## Looking through crystals that contain nitrogen for a set transverse speed of sound

Which of 16 crystals that contain nitrogen has a transverse speed of sound of 2.7 km/s, within 0.1 km/s? The transverse speed of sound is calculated with r2SCAN in the unnamed code, one candidate at a time.

The volume per atom of every candidate is known from previous calculations. Here they are.

| candidate | structure | volume per atom (Å³) |
|---|---|---|
| Sc5InN6 | P-3m1 | 11.587 |
| Ti3NbN4 | P4/mmm | 9.832 |
| Sc4AlN5 | Immm | 10.810 |
| Hf2NbCN2 | P3m1 | 11.588 |
| In4PN3 | P-43m | 17.838 |
| Zr2CN | P4/mmm | 12.557 |
| TaV2N3 | R32 | 9.333 |
| Zr3HfN4 | I4/mmm | 11.940 |
| Y3MgN | Pm-3m | 23.237 |
| YAl2N3 | P-3m1 | 10.335 |
| TaMo2N3 | R32 | 10.322 |
| GaAlN2 | P3m1 | 10.895 |
| Li5HfAs2N | P4/mmm | 14.921 |
| Zr3AlN | Cmcm | 17.495 |
| Al2Ga2Sb2PN | P2 | 21.242 |
| ZrSiN2O | P2_1 | 15.686 |

For crystals that contain nitrogen, the volume per atom and the transverse speed of sound tend to move in opposite directions. Earlier results show that a larger volume per atom mostly means a lower transverse speed of sound. The search follows that hint.

The first candidate is Zr3HfN4. Its transverse speed of sound comes out at 4.3 km/s. That is too high, so the next candidate should have a larger volume per atom. The choice is In4PN3, whose volume per atom is 17.838 Å³. It gives 2.7 km/s. This crystal matches 2.7 km/s closely enough. The search is over.